# The surface energy of films that contain magnesium and the search for a wanted value

The task is to find one of 13 films that contain magnesium whose surface energy is 1.31 J/m², within 0.05 J/m². The surface energy is obtained from calculations with PBE in the unnamed code, made for a single candidate at a time.

The table below gives the mean nearest-neighbour distance of every candidate, taken from earlier calculations.

| candidate | crystal structure | film | mean nearest-neighbour distance (Å) |
|---|---|---|---|
| MgZn3Se2S2(11-20) | P3m1 | 10.0 Å | 2.383 |
| MgZn3O4(11-20) | R-3m | 6.1 Å | 2.007 |
| Mg4TeSe3(11-20) | R3m | 8.7 Å | 2.567 |
| LiMgP(10-10) | P-62m | 11.3 Å | 2.530 |
| Mg2ZnCdO4(010) | Amm2 | 16.0 Å | 1.988 |
| MgCd2O3(11-20) | P3m1 | 8.7 Å | 2.053 |
| MgO(11-20) | wurtzite | 9.9 Å | 1.951 |
| MgSnO3(11-20) | R-3 | 10.7 Å | 2.032 |
| Mg4Te3Se(11-20) | P3m1 | 6.8 Å | 2.677 |
| SrMgO2(001) | Pnma | 5.7 Å | 2.026 |
| Mg2CdO3(10-10) | P-3m1 | 5.4 Å | 1.966 |
| Mg2Sn2As3(11-20) | R3m | 6.1 Å | 2.672 |
| MgIn3(100) | I4/mmm | 9.2 Å | 3.232 |

Earlier results for films that contain magnesium show that those with a larger mean nearest-neighbour distance mostly have a lower surface energy. This guides the choice among the candidates. The first candidate is Mg4Te3Se(11-20), whose surface energy comes out as 0.31 J/m². This is too low, so a crystal with a smaller mean nearest-neighbour distance comes next: MgO(11-20), whose mean nearest-neighbour distance is 1.951 Å. It gives 1.33 J/m². This meets the target 1.31 J/m² within the tolerance, and the search among the crystals concludes after two runs.